We search for the pressure that brings the elastic constant C33 of ZrB2 (P6/mmm) to 483.2 GPa, with a tolerance of 3.0 GPa. Each run uses PBEsol in VASP. The calculations can be set up for the following settings and no others: 0, 2.5, 5, 7.5 and 10 GPa.

Starting at 7.5 GPa gives 496.9 GPa.

Since the value is too high and the direction is unknown, we try 10 GPa. This gives 510.8 GPa.

A straight line through the last two points hits the target at about 5.0 GPa. At 5 GPa, the closest available, we obtain 482.7 GPa.

The result lies within the tolerance, and the target of 483.2 GPa is met after three runs.

The table gives each of these runs in the order in which they were carried out.

| pressure (GPa) | C33 (GPa) |
|---|---|
| 7.5 | 496.9 |
| 10 | 510.8 |
| 5 | 482.7 |